Which of these 10 crystals of two elements has an elastic constant C12 of 104.91 GPa, to within 5.00 GPa? We find out by calculating candidates one after another with LDA in SIESTA.

The mean nearest-neighbour distance for each candidate is already known from earlier calculations:

| candidate | structure | mean nearest-neighbour distance (Å) |
|---|---|---|
| ZnS | P6_3mc | 2.29 |
| InNi | CsCl type | 2.66 |
| SiSn | P6_3mc | 2.58 |
| Al2Pt | antifluorite | 2.54 |
| Co3N4 | Fd-3m | 1.80 |
| Si7Ge | P-43m | 2.36 |
| Ag2O | Pn-3m | 2.02 |
| TiC | zinc blende | 2.02 |
| PdS | NiAs type | 2.49 |
| Mg2Cu | antifluorite | 2.66 |

Earlier results for crystals of two elements show that a larger mean nearest-neighbour distance mostly goes with a lower elastic constant C12. We use that to guide the choice.

Starting with Mg2Cu, we get an elastic constant C12 of 29.66 GPa.

That is too low, so we move to a crystal with a smaller mean nearest-neighbour distance: Si7Ge, at 2.36 Å. It gives 59.70 GPa.

Below target, so on to ZnS, where the mean nearest-neighbour distance is smaller (2.29 Å). It gives 66.27 GPa.

A linear estimate from the last two points lands at about 1.88 Å for mean nearest-neighbour distance. The closest remaining candidate is Co3N4 (1.80 Å), which gives 287.96 GPa.

That is too high, so we move to a crystal with a larger mean nearest-neighbour distance: Ag2O, at 2.02 Å. It gives 107.94 GPa.

This is the crystal we were looking for, so the search stops after five runs.